**Searching crystals that contain indium for a target volume per atom**

One candidate at a time, r2SCAN calculations in VASP give the volume per atom of 10 crystals that contain indium, until one reaches 28.0 Å³ within 0.7 Å³. The mean atomic mass of each candidate is already known and listed below.

```
candidate,structure,mean atomic mass (u)
Al3InSb2As2,P-4m2,73.6
Ga2InBi2P,I-4m2,117.2
Sc4InBAs6,P3m1,62.9
InTl7Te4,P3m1,171.3
ScAl2In3N6,P2/m,44.0
LaSc6InN8,C2/m,39.7
In6PN5,Cm,65.8
Al3InAs2P2,P-4m2,50.9
Sc5AlInN7,Cm,33.2
In2CdS4,Ama2,67.2
```

The choice of candidate follows a pattern seen earlier for crystals that contain indium. Where the mean atomic mass is higher, the volume per atom is mostly larger as well. First comes In2CdS4, whose volume per atom is 26.2 Å³. The result is below the target. We turn to Al3InSb2As2, whose mean atomic mass is higher at 73.6 u, and obtain 27.5 Å³. The search stops here, since this crystal meets the requirement. It took two runs.